Pressure needed to reach a target density in MgSiO3 (Cmcm)

The task is to find the pressure at which MgSiO3 (Cmcm) has a density of 3.962 g/cm³, to within 0.004 g/cm³. The calculations use PET-OMat-S in UPET. Calculations are available only at the following settings: 0, 1.5, 3 and 4.5 GPa.

The first run, at 3 GPa, gives 4.021 g/cm³.

Because pressure raises the density, a result that is too high tells us which side to search on. The next run uses 1.5 GPa and gives 3.993 g/cm³.

The last two results, joined by a straight line, reach the target at about -0.2 GPa. Taking the nearest available setting, 0 GPa, gives 3.963 g/cm³.

This is close enough to 3.962 g/cm³ to stop, after three runs in total.